I want the band gap of Si3Ge3N8 (P-6) to come to 3.04 eV, within 0.01 eV, and I search for the biaxial strain in the (0001) plane that achieves this with PBEsol calculations in VASP 6.6.1. You can choose among -2.25, -1.5, -0.75 and 0 %, since these are the settings at which runs can be done.

I start at −1.5 % and get 3.23 eV. This is too high, and one run does not tell me which way to go. So I make a second run at −2.25 %, which gives 3.24 eV.

Wrong direction. I therefore try 0 % on the opposite side, which gives 3.04 eV. This meets the target of 3.04 eV within the tolerance, and the search stops.